Among 14 crystals that contain calcium, one with a maximum zone-centre phonon frequency without LO shift of 508.8 cm⁻¹, within 20.0 cm⁻¹, was to be found. Candidates were calculated one at a time with MACE-MPA-0 in MACE. Earlier calculations have already provided the bulk modulus of every candidate. These values are listed here:

| candidate | bulk modulus (GPa) |
|---|---|
| BaCaTi2O6 (Cmcm) | 172 |
| CaZn2CdO4 (P3m1) | 97 |
| CaZn5O6 (Cm) | 112 |
| Ca2AlAuO4 (P4/mmm) | 116 |
| CaLiCu4 (Cmmm) | 55 |
| CaPbO2 (Pmma) | 47 |
| BaCaNb2O6 (P4mm) | 147 |
| CaMgNb2P4 (P4/mmm) | 90 |
| BaCa2Sb2 (Cmc2_1) | 31 |
| CaCu3Os4O12 (Im-3) | 218 |
| CaLiBi (half-Heusler) | 30 |
| Sr3CaPtO6 (R-3c) | 99 |
| CaCuO2 (P4/mmm) | 126 |
| Ca3PbO4 (C2/m) | 98 |

For crystals that contain calcium, a higher bulk modulus has been found in earlier results to go mostly with a higher maximum zone-centre phonon frequency without LO shift. The choice was guided by this.

The search was started with CaCu3Os4O12, which gave 549.3 cm⁻¹.

To bring the result down, BaCaTi2O6 was taken next, as its bulk modulus of 172 GPa is lower. It gave 776.4 cm⁻¹.

For BaCaTi2O6, the result went the wrong way, which shows that the bulk modulus does not decide everything. The search was continued from there. To bring the result down, CaMgNb2P4 was taken next, as its bulk modulus of 90 GPa is lower. It gave 420.2 cm⁻¹.

From a straight line through the last two results, a bulk modulus of about 110 GPa would be needed. CaZn5O6, with 112 GPa, is the closest of those left and gave 520.2 cm⁻¹.

The target of 508.8 cm⁻¹ is met within the tolerance, so this crystal is the one that was sought.